Dependence of the change in volume per atom of Na3CuI4 (R-3m) on pressure

This section finds, by PBE calculations in SIESTA, the pressure at which the change in volume per atom of Na3CuI4 (R-3m) comes within 0.30 % of -6.07 %. Calculations are available only at 0.5, 1, 1.5 and 2 GPa.

Run 1: 2 GPa, result -7.65 %. Run 1 was placed at a boundary setting and returned a value below the target. All remaining candidates lie on one side of it. The next run, at 1.5 GPa, returned -6.01 %. This meets the target within the tolerance. No further runs were made. An interpolated estimate of the setting for exactly -6.07 % is 1.518 GPa.